My question here is simple: what biaxial strain in the (100) plane brings the density of AlGaIn3Sb5 (Cm) to 5.250 g/cm³, give or take 0.020 g/cm³? To find out, I ran PBE calculations in VASP 6.6.1. Only the following settings could be computed: -3, -1.5, 0, +1.5 and +3 %.

I began with 0 %, which gives 5.156 g/cm³. So far the value was too low. It is well established that stretching a crystal usually lowers its density, so the next setting to try was −3 %, and it gave 5.365 g/cm³. The linear estimate from the last two runs is about −1.3 %. The nearest setting I can use is −1.5 %, which gives 5.260 g/cm³. With 5.260 g/cm³ at −1.5 %, I have reached 5.250 g/cm³ within the tolerance, after three runs.